The task is set for Ge3Sn (P-3m1). At which thickness of a hydrogen-capped film with (10-10) faces does its ionisation energy come to 4.44 eV, within 0.03 eV? Calculations with PBEsol in GPAW are used to answer this. No settings other than 3.6, 7.2, 10.8 and 14.4 Å can be used for the runs.

The search is started at 14.4 Å. The result is 4.20 eV. Too low a value was returned by the first run. That run had been made at an extreme setting. For this reason the remaining candidates all lie on one side, and 7.2 Å is taken next. The result is 4.42 eV. The result is close enough to 4.44 eV, and the search is complete.